Screening crystals of space group P-6m2 for a chosen maximum zone-centre phonon frequency without LO shift

Target: a maximum zone-centre phonon frequency without LO shift of 708.96 cm⁻¹, with a tolerance of 20.00 cm⁻¹, from a pool of 12 crystals of space group P-6m2. We calculate candidates one by one with rVV10 in the unnamed plane-wave code.

The table shows the bulk modulus of every candidate, taken from earlier calculations.

```
candidate  bulk modulus (GPa)
MoAsBr                   49.3
NbFeS4                   50.6
Ti3WTe8                  36.3
NbW3Se8                  50.5
WMo3S8                   58.2
InBPN                    63.5
PtMoTe4                  36.9
W3MoO8                  110.1
GaBP2                    49.6
NbVS4                    50.5
WMoTe4                   40.4
AlN                      90.6
```

In earlier results for crystals of space group P-6m2, the maximum zone-centre phonon frequency without LO shift was mostly higher where the bulk modulus was higher. This tells us which candidate to try next. For PtMoTe4, the first candidate, the maximum zone-centre phonon frequency without LO shift is 252.67 cm⁻¹. Below the target, so a higher bulk modulus is next: AlN with 90.6 GPa. Result: 837.58 cm⁻¹. That is too high, so the next pick has a lower bulk modulus: InBPN, at 63.5 GPa. It gives 718.09 cm⁻¹. So this crystal is the one we were looking for.